# Searching crystals of space group Pc that contain germanium for a chosen formation energy

Among 8 crystals of space group Pc that contain germanium, one with a formation energy of -0.54 eV/atom within 0.03 eV/atom is the goal. We compute the formation energy candidate by candidate with PBEsol in GPAW. For each candidate, earlier calculations already provide the volume per atom. The following table summarises these values.

| candidate | volume per atom (Å³) |
|---|---|
| Zn2SiGeN4 | 10.831 |
| ZnCdSiGeO6 | 9.351 |
| Pt2GeCO2 | 12.579 |
| YTaSiGe | 17.983 |
| Fe2GeSeS2 | 14.209 |
| Zn2GeSnN4 | 12.332 |
| GeSeS | 25.089 |
| Mg2SiGeN4 | 11.279 |

The choice follows a trend from earlier results for crystals of space group Pc that contain germanium: those with a larger volume per atom mostly have a higher formation energy.

For the first candidate, Zn2SiGeN4, the calculation gives -0.58 eV/atom. Since the value is too low, the search moves to Mg2SiGeN4, whose volume per atom is larger at 11.279 Å³. Its result is -0.95 eV/atom. For Mg2SiGeN4, the value moves the wrong way despite its volume per atom, which shows the limits of the rule of thumb. The search continues. Since the value is too low, the search moves to Fe2GeSeS2, whose volume per atom is larger at 14.209 Å³. Its result is -0.53 eV/atom. The search therefore ends with this crystal, after three runs.